Goal: among 13 sheets that contain tin, find one with an electron affinity of 5.615 eV (tolerance 0.100 eV). Each candidate is calculated separately in VASP 6.6.1 at the r2SCAN+rVV10 level. Before these calculations, all structures had been relaxed using PBE+D3(BJ).

From previous calculations, the band gap of each candidate is listed below.

| candidate | form | band gap (eV) |
|---|---|---|
| PtSnS4 | single layer | 1.43 |
| MgSn2O3 | single layer | 2.64 |
| ZrSnSe2S2 | 2 layers | 0.00 |
| SnO | 3 layers | 1.96 |
| GeSn2Se6 | 2 layers | 0.49 |
| SnPbO2 | 4 layers | 0.91 |
| HfSn3Se8 | 3 layers | 0.53 |
| TiSn3Se8 | 2 layers | 0.37 |
| SnSe2 | 3 layers | 0.90 |
| SnS2 | turned 180°, S over S | 1.73 |
| HfSn2Se6 | 2 layers | 0.55 |
| SnPbI6 | single layer | 0.97 |
| SiSn3S8 | 2 layers | 1.50 |

Earlier results for sheets that contain tin show that those with a larger band gap mostly have a smaller electron affinity. This guides the choice.

The first calculation, for SnPbO2, gives 2.507 eV. The result lies below the target. The next candidate therefore has a smaller band gap: TiSn3Se8, at 0.37 eV, which gives 5.910 eV. On a linear estimate, the required band gap is about 0.42 eV. The nearest remaining crystal, GeSn2Se6 with 0.49 eV, gives 5.602 eV. Close enough to 5.615 eV, so this crystal is the answer. Stopped after three runs.